## Selecting one of the crystals that contain nickel by its mean nearest-neighbour distance

The problem is to find which of 9 crystals that contain nickel has a mean nearest-neighbour distance of 1.51 Å, within 0.02 Å. The mean nearest-neighbour distance is calculated with rev-vdW-DF2 in VASP 6.6.1, for one candidate at a time.

The known values of the mean atomic mass for the candidates are given in the following table.

```
candidate   structure  mean atomic mass (u)
FeNi        CsCl type                  57.3
NiPtO4           P2/m                  53.0
NiSnS3            R3m                  54.7
NiSnP2Se6          C2                  71.3
Ni4PtSi5       P4/mmm                  57.0
NiSBr            Pmmn                  56.9
Ni11Ge2Se4       P4mm                  65.1
NiCl2O8           R-3                  23.4
NiPbI4           C2/m                 128.9
```

Earlier results for crystals that contain nickel show that those with a higher mean atomic mass mostly have a larger mean nearest-neighbour distance as well. This guides the choice of the next candidate.

For NiSnS3, the first candidate, the mean nearest-neighbour distance is found to be 2.43 Å. The result exceeds the target. We therefore turn to NiCl2O8, whose mean atomic mass is lower at 23.4 u, and obtain 1.51 Å. This crystal is therefore the one sought, and the search ends here.